Setting the volume per atom of Ga5As3N2 (Imm2) through the pressure

The pressure is sought at which the volume per atom of Ga5As3N2 (Imm2) reaches 15.84 Å³, within 0.09 Å³. This is answered by calculations with r2SCAN in VASP. Available settings: 0, 3, 6 and 12 GPa. No other settings can be run.

First, 0 GPa is tried. It gives 17.57 Å³. 6 GPa is chosen next. The reason is that the current value is too high and pressure lowers the volume per atom. The run at 6 GPa gives 16.60 Å³. A straight line through the last two runs reaches the target at about 10.7 GPa. The nearest available setting is 12 GPa. It gives 15.83 Å³. This is within the tolerance, and the search ends.